The aim is to find the shear strain ε_xy at which the energy above the undeformed crystal of CaSe (rock salt) equals 1.1 meV/atom to within 0.2 meV/atom. Calculations were performed with PBEsol in the unnamed plane-wave code. Calculations are available only at +0.29, +0.57, +0.86, +1.14, +1.43, +1.71 and +2 %.

A first run was made at +1.43 %. It gives 1.8 meV/atom.
The value obtained so far is too high, and the energy rises as the crystal is deformed further. The search therefore moved to +1.14 %, where the result is 1.1 meV/atom.
With this result inside the tolerance, the search is complete. It required two runs.